**Which pressure gives YIr2Si2 (I4/mmm) the mean nearest-neighbour distance I want**

I wanted the pressure at which YIr2Si2 (I4/mmm) has a mean nearest-neighbour distance of 2.4912 Å, to within 0.0020 Å. To find it, I ran LDA in VASP 6.6.1. Runs are possible at 0, 3, 6 and 9 GPa and at no other settings.

Starting at 0 GPa, I get 2.5223 Å. The result so far is too high. Since pressure usually brings the atoms closer together, I moved to 3 GPa, which gives 2.5061 Å. Drawing a straight line through the last two results puts the target near 5.8 GPa. So next is 6 GPa, giving 2.4913 Å. This lies within the tolerance, which ends the search after three runs.